The task is to find, among 9 crystals of space group Cm that contain arsenic, one whose minimum optical phonon frequency is 33.41 cm⁻¹ within 2.00 cm⁻¹. Candidates are calculated one by one with PET-OMAD-S, using UPET. Values of the volume per atom, known from earlier calculations, are available for all candidates and are gathered below.

| candidate | volume per atom (Å³) |
|---|---|
| AlIn5As2N4 | 18.24 |
| Al5As3P2 | 21.86 |
| Al2In4SbAs5 | 27.32 |
| In4Sb2AsP | 30.43 |
| Al3GaSbAs3 | 24.24 |
| In7Sb4As3 | 31.72 |
| Ga2In3As5 | 25.94 |
| InB5As3N3 | 12.13 |
| AlB5As2N4 | 12.03 |

In the search that follows, one guide is the trend seen earlier for crystals of space group Cm that contain arsenic: where the volume per atom is larger, the minimum optical phonon frequency is mostly lower.

1. The first candidate is Ga2In3As5, whose minimum optical phonon frequency comes out at 46.75 cm⁻¹.
2. Being too high, the value points to a larger volume per atom. Accordingly, Al2In4SbAs5 (27.32 Å³) is calculated next, giving 40.18 cm⁻¹.
3. Fitting a straight line to the last two results gives about 28.74 Å³ as the volume per atom for the target. With 30.43 Å³, In4Sb2AsP is the nearest candidate left, and it comes out at 32.39 cm⁻¹.

Here the target of 33.41 cm⁻¹ is met, and the crystal in question has been found after three runs.